Target: a formation energy of -0.6384 eV/atom, within 0.1000 eV/atom. Candidates: 13 crystals that contain hafnium. Each is calculated in turn with r2SCAN in GPAW.

Known mean atomic masses of the candidates:

```
candidate      structure  mean atomic mass (u)
HfTi2W3N6           P3m1                    76
HfNiSi      half-Heusler                    88
Hf2Rh             I4/mcm                   153
Hf2GeC              Imm2                   110
SrCaHfPbO6         F-43m                    61
Hf3SnO8              P-1                    65
Zr4HfNbN6             Cm                    60
HfTaN                 Pm                   124
HfAu2Sn          Heusler                   173
HfO2              Pca2_1                    70
Zr2HfNbSi4            Pm                    71
Zr3HfO8             Amm2                    48
Hf5InN6             C2/m                    91
```

Earlier results cover crystals that contain hafnium. Within this group, the formation energy is mostly higher when the mean atomic mass is higher. This trend guides the next choice.

Hf5InN6 is calculated first. It gives -1.4535 eV/atom. The result falls short. The search moves to a higher mean atomic mass. The candidate is HfTaN, at 124 u. The result is -1.1917 eV/atom. Since the value is too low, Hf2Rh follows. Its mean atomic mass of 153 u is higher. The calculation gives -0.6011 eV/atom. This is the crystal looked for. The search concludes.